The question is at which biaxial strain in its plane the band gap of VS2 (single layer) reaches 0.836 eV, within 0.020 eV. Calculations with HSE06 in the unnamed code answer it. Before these calculations, the structures were relaxed with another method. That method was PBE. The only settings that can be computed are 0, +1, +2 and +3 %.

At 0 %, the first run gives 0.981 eV. With the starting setting at the edge of what is available and its result above the target, the search can only proceed in one direction. It moves to +1 %, where the calculation returns 0.831 eV. That meets the target of 0.836 eV. No further runs are needed.